Find one of 10 crystals of space group C2/c whose formation energy is −0.802 eV/atom, within 0.100 eV/atom. You compute the candidates one after another using SevenNet-l3i5 in SevenNet 0.13.0.

Previous calculations supply the mean nearest-neighbour distance of all candidates, listed below.

```
candidate	mean nearest-neighbour distance (Å)
Ta3WC4	2.20
LiAuO2	2.03
Al2SiO5	1.80
Co5B2	2.02
MoP4	2.25
MgH2SeO5	1.49
CaMgSi2O6	1.75
NiSi	2.37
ZnGeO3	1.81
PtP2	2.26
```

The choice follows a trend from earlier results for crystals of space group C2/c. Where the mean nearest-neighbour distance is larger, the formation energy is mostly higher as well.

MoP4 comes first, with a formation energy of −0.369 eV/atom.

To bring the value down, you take Ta3WC4, with a smaller mean nearest-neighbour distance (2.20 Å), and obtain −0.424 eV/atom.

Since the value exceeds the target, LiAuO2 comes next, with a smaller mean nearest-neighbour distance of 2.03 Å. It gives −0.829 eV/atom.

The value is close enough to −0.802 eV/atom, so this crystal is the answer.